I wanted to find the pressure at which SnSe2 (CdI2 type) has a lattice parameter c of 5.905 Å (tolerance 0.040 Å), so I ran GPAW 26.7.0 with PBE+D3(BJ) at several settings. Any run I do has to be at one of 0, 2, 4, 6 and 8 GPa, as no other settings are possible.

Starting at 0 GPa, I got a value of 5.998 Å. The last result was too high, and since pressure usually shortens the lattice parameters, 4 GPa was the sensible next setting. That run gave 5.641 Å. With 0 GPa and 4 GPa on either side of the target, the next run was at 2 GPa. It gave 5.774 Å. I could not find a setting within the tolerance. The target, 5.905 Å, lies between what I got for 0 GPa and for 2 GPa, which are next to each other in the list. 0 GPa is closer, with 5.998 Å, and linear interpolation suggests the target would be reached near 0.8 GPa.